VASP calculations with r2SCAN guide the search. The target is a phonon-limited hole mobility at 300 K in the strained plane of 118 cm²/(V s) for AlInAsP (R3m), within 8 cm²/(V s). We vary the biaxial strain in the (0001) plane. Mobilities combine HSE06 bands (VASP) with GGA electron–phonon couplings (Quantum ESPRESSO). The runs exist for 0, +1, +2 and +3 %, and for no other settings.

The first run, at 0 %, gives 230 cm²/(V s).

The first run used a setting at one end of the range and gave a value that is too high. Only settings on one side remain. The next run therefore uses +2 %, which gives 68 cm²/(V s).

A straight line through the last two runs reaches the target at about +1.4 %. The nearest available setting is +1 %. It gives 116 cm²/(V s).

The result is within the tolerance, so no further run is needed.

Here are all the runs in order.

```json
[
  {"strain (%)": 0, "phonon-limited hole mobility at 300 K in the strained plane (cm²/(V s))": 230},
  {"strain (%)": 2, "phonon-limited hole mobility at 300 K in the strained plane (cm²/(V s))": 68},
  {"strain (%)": 1, "phonon-limited hole mobility at 300 K in the strained plane (cm²/(V s))": 116}
]
```